### Finding the pressure that gives Au2SiP2 (Cmcm) a target mean nearest-neighbour distance

This brief looks for the pressure at which Au2SiP2 (Cmcm) has a mean nearest-neighbour distance of 2.3001 Å, to within 0.0010 Å. The calculations use PBE and are run with the unnamed code. For reference, the available settings are 0, 1.5, 3 and 4.5 GPa, and no others.

The first run, at 0 GPa, gives 2.3091 Å. The current value is too high. From physics, pressure usually brings the atoms closer together, so the search steps to 3 GPa. This gives 2.2922 Å.

The last two points define a straight line that meets the target at about 1.6 GPa. At 1.5 GPa, the closest available setting, the value is 2.3003 Å. The value is now close enough to 2.3001 Å, and the search ends after three runs.